### Which share of Sn replaced by Ge gives SnTe (rock salt) the required shear modulus

PBEsol calculations in VASP locate the share of Sn replaced by Ge that gives SnTe (rock salt) a shear modulus of 41.8 GPa, within 0.8 GPa. The setup permits calculations at 0, 25, 50, 75 and 100 % and at no other settings.

We start at 50 % and obtain 37.5 GPa. That is too low, and one run does not show which way to go, so the second run uses 25 %. It gives 34.3 GPa. A straight line through the last two runs reaches the target at about 84 %. The nearest available setting is 75 %, which gives 41.7 GPa. This is close enough to 41.8 GPa to meet the tolerance, so no further runs follow.